Searching crystals that contain cadmium for a target band gap

There are 10 crystals that contain cadmium to choose from. We want one with a band gap of 1.6 eV, give or take 0.1 eV. Each candidate is calculated in turn with optB88-vdW in Quantum ESPRESSO. These calculations start from structures that were already relaxed with r2SCAN.

The mean atomic mass of every candidate is already known. The table lists it.

| candidate | structure | mean atomic mass (u) |
|---|---|---|
| Cd3TeSeS | Imm2 | 95.98 |
| CdHg5Te2Se2S2 | C2 | 132.72 |
| CdTe | rock salt | 120.00 |
| Cd2HgTe2Se | P3m1 | 126.60 |
| CdCN2 | R-3m | 38.11 |
| Cd2Sn2TeSe2S | Pmm2 | 97.48 |
| Zn2CdTe3 | Cmc2_1 | 104.33 |
| Mg3Zn3Cd2O8 | Cm | 38.87 |
| Zn2CdS3 | Cmc2_1 | 56.56 |
| CdHg2TeSeS | Imm2 | 125.37 |

Earlier results for crystals that contain cadmium show a pattern. Those with a higher mean atomic mass mostly have a smaller band gap. This guides the choice of the next candidate.

First up is Zn2CdTe3, with a band gap of 0.9 eV.

That is too low. So the next crystal should have a lower mean atomic mass. We pick Zn2CdS3, with 56.56 u. It gives 1.6 eV.

The result is within the tolerance of the target value. This crystal is the answer.